# Finding a crystal with a given minimum direct gap among films that contain magnesium

In this example we search among 11 films that contain magnesium. The goal is a minimum direct gap of 5.0 eV, within 0.1 eV. We run PBEsol calculations in SIESTA, one candidate after another.

The next table shows one known value per candidate. It is the mean nearest-neighbour distance, taken from earlier calculations.

```
candidate	crystal structure	film	mean nearest-neighbour distance (Å)
Mg2GeSe3(11-20)	P-3m1	3.9 Å	2.554
MgZnF4(100)	P-42_1m	4.7 Å	1.951
MgCdSe2(11-20)	P3m1	4.3 Å	2.555
KMgBi(100)	–	7 Å, K at the surface	3.126
CaMg2Bi2(0001)	P-3m1	15.2 Å	2.965
Mg5Te2S3(100)	I-4m2	8.6 Å	2.529
LuMg2ScGa2(110)	–	9 Å, Lu at the surface	2.750
MgCdS2(11-20)	P3m1	4.1 Å	2.416
MgCdTe2(11-20)	R3m	4.6 Å	2.755
MgZnO2(110)	P4/mmm	10.5 Å	2.113
KMgSb(10-10)	P6_3mc	4.2 Å	2.868
```

The mean nearest-neighbour distance is a good guide here. For films that contain magnesium, earlier results show that a larger mean nearest-neighbour distance mostly means a smaller minimum direct gap. We choose candidates with this in mind.

1. We start with KMgBi(100). The calculation gives 0.4 eV.
2. The target is higher than this. We move to a crystal with a smaller mean nearest-neighbour distance. That is MgZnF4(100), at 1.951 Å. The result is 5.0 eV.

That is a match. The crystal meets the target of 5.0 eV, and the search ends after two runs.